Selecting from crystals of space group Pm by minimum direct gap

This search looks for a crystal with a minimum direct gap of 0.44 eV, within 0.09 eV, among 13 crystals of space group Pm. The minimum direct gap is calculated with LDA in VASP, one candidate at a time.

Each candidate has a volume per atom from earlier calculations. These values are collected in the following table.

| candidate | volume per atom (Å³) |
|---|---|
| HfSi2N4 | 11.99 |
| B2AsP | 12.36 |
| Ta2VSbO10 | 11.49 |
| AlGaAsP | 21.06 |
| BaCaSn2O6 | 13.36 |
| Al2In2SbAs3 | 26.21 |
| Mg3Cd5O8 | 14.11 |
| In4SeS3 | 22.86 |
| MgCdSn2O4 | 15.84 |
| SiGe | 21.10 |
| Ga3AlN4 | 10.88 |
| HfSi5N8 | 11.25 |
| KNaH4N2 | 10.74 |

Earlier results for crystals of space group Pm show that those with a larger volume per atom mostly have a smaller minimum direct gap. This guides the choice of candidates.

The first calculation is for HfSi5N8. The minimum direct gap is 3.03 eV. Since the value is too high, the next crystal needs a larger volume per atom. Al2In2SbAs3 has a volume per atom of 26.21 Å³. Its calculated value is 0.38 eV. This crystal meets the tolerance. The search among candidates is complete.